This entry records the search for the biaxial strain in its plane at which the minimum direct gap of WTe2 (single layer) reaches 1.171 eV, within 0.010 eV. Each run is an r2SCAN calculation performed in VASP 6.6.1. Calculations are available only at the following settings: -1, -0.5, 0, +0.5 and +1 %.

At 0 %, the initial calculation yields 1.121 eV. The value is too low, and one run alone does not indicate how the setting should change. A second calculation at −1 % yields 1.234 eV.

From the last two runs, a linear estimate puts the target at about −0.44 %. Of the settings available, −0.5 % lies closest, and there the result is 1.177 eV. The result is within the tolerance, so no further run is needed. In total, three runs were made.